# Finding the pressure at which Fe (bcc) reaches a target mean nearest-neighbour distance

The question addressed here is the pressure needed for the mean nearest-neighbour distance of Fe (bcc) to reach 2.448 Å within 0.002 Å. It is answered by EAM calculations run in LAMMPS. Calculations are available only at 0, 2, 4, 6 and 8 GPa.

At 0 GPa, the starting point, the value is 2.482 Å.
So far the value is too high. It is known that pressure usually brings the atoms closer together. The next run accordingly used 4 GPa and obtained 2.465 Å.
From a linear estimate through the last two points, the target lies at about 8.0 GPa. The next run therefore uses 8 GPa and gives 2.448 Å.
This satisfies the tolerance around the target 2.448 Å, and the search concludes after three runs.

The table below lists all runs described above in the order in which they were carried out.

```
pressure (GPa)  mean nearest-neighbour distance (Å)
0                                             2.482
4                                             2.465
8                                             2.448
```